## Which pressure sets the change in volume per atom of HfTiPb2O6 (P4/mmm) to a given value

The aim is the pressure at which HfTiPb2O6 (P4/mmm) has a change in volume per atom of -2.847 % (tolerance 0.300 %). Runs were done with MACE-MPA-0 in MACE 0.3.16. The setting can only take the values 5, 10, 15 and 20 GPa.

At 10 GPa the result is -5.118 %.

Too low. With a single point the direction is unknown, so a second run at 20 GPa: -9.161 %.

The last two runs, joined by a straight line, reach the target at roughly 4.4 GPa. At 5 GPa, the nearest possible setting, the result is -2.726 %.

That is within the tolerance of the target, so the search stops here after three runs.